# Finding the biaxial strain in the (0001) plane that gives MoSeS (P-6m2) the wanted mean nearest-neighbour distance

The question is at which biaxial strain in the (0001) plane the mean nearest-neighbour distance of MoSeS (P-6m2) comes to 2.470 Å, within 0.002 Å. It is settled by PBE+D3(BJ) calculations run in VASP. The settings open to us are limited to 0, +1.2, +2.4 and +3.6 %.

A first calculation at 0 % yields 2.464 Å.

Current result too low, and stretching a crystal usually moves its atoms apart, so the search moves to +1.2 %. Result: 2.473 Å. Neither 0 % nor +1.2 % is within the tolerance, although 2.470 Å falls between their results and no available setting lies between them. Best: +1.2 %, 2.473 Å. Interpolating linearly gives about +0.8 %.